Matching a target minimum direct gap within crystals of space group P3m1

Find one of 11 crystals of space group P3m1 whose minimum direct gap is 3.1 eV, within 0.1 eV. You compute the candidates one after another using PBE in FLEUR MaX-R8.1. Before these calculations, another method, PBEsol, relaxed the structures.

For each candidate you already know the mean atomic mass, as listed here.

<table>
<tr><th>candidate</th><th>mean atomic mass (u)</th></tr>
<tr><td>ZnCd2Te2Se</td><td>104.06</td></tr>
<tr><td>SrGaSiH</td><td>46.61</td></tr>
<tr><td>ZnBeSe2</td><td>58.08</td></tr>
<tr><td>YAlO3</td><td>32.78</td></tr>
<tr><td>MgSiN2</td><td>20.10</td></tr>
<tr><td>CaZn3S4</td><td>45.56</td></tr>
<tr><td>LaAlO3</td><td>42.78</td></tr>
<tr><td>Lu2AsN</td><td>109.72</td></tr>
<tr><td>Zn6BeHgS8</td><td>53.65</td></tr>
<tr><td>CdSiCS</td><td>46.14</td></tr>
<tr><td>MgZn6HgS8</td><td>54.60</td></tr>
</table>

Earlier results for crystals of space group P3m1 show that a higher mean atomic mass mostly goes with a smaller minimum direct gap. We use this to choose the next candidate. For SrGaSiH, the first candidate, you obtain 1.2 eV. To raise the value, you take YAlO3, with a lower mean atomic mass (32.78 u), and obtain 3.1 eV. The value is close enough to 3.1 eV, so this crystal is the answer.